The question addressed was at which biaxial strain in the (010) plane the density of FeCoNi2 (Pmm2) attains 9.05 g/cm³, within 0.01 g/cm³. It was answered by PBEsol calculations performed with VASP 6.6.1. Runs are available at 0, +0.8, +1.6 and +2.4 % only.

Initially, 0 % was used, and 9.12 g/cm³ was obtained. So far the result is too high. It is known that stretching a crystal usually lowers its density. Accordingly, +0.8 % is chosen as the next setting, and 9.05 g/cm³ is obtained. The tolerance is met, and the search is concluded with two runs in total.